### Pressure as a means to set the volume per atom of PtReS4 (P2/m)

The target is a volume per atom of 17.70 Å³ ± 0.06 Å³ for PtReS4 (P2/m). The required pressure is found from rev-vdW-DF2 runs in VASP 6.6.1. The accessible settings are restricted to 0, 1, 2 and 4 GPa.

At 0 GPa, the result is 18.04 Å³. Because pressure lowers the volume per atom, a value that is too high points to 2 GPa. It gives 17.36 Å³. The last two results, joined by a straight line, meet the target near 1.0 GPa. At 1 GPa, the closest available setting, the value is 17.66 Å³. This is within tolerance of the target, and no further runs are needed.